**Setting the bulk modulus of TiB2 (P6/mmm) by varying the share of Ti replaced by Sc**

We search for the share of Ti replaced by Sc at which the bulk modulus of TiB2 (P6/mmm) equals 202.45 GPa within 3.00 GPa, using PBEsol in VASP. Runs can only be done at 0, 33.3, 66.7 and 100 %. Nothing in between is available.

The first run, at 0 %, gives 265.58 GPa. With the first run at an extreme setting giving too high a value, there was only one way to go, and 33.3 % was run next, giving 241.59 GPa.

A straight line through the two latest runs crosses the target at about 88 %. The run at 100 %, nearest to this, gives 200.51 GPa. The target of 202.45 GPa is met within the tolerance, and the search finishes after three runs.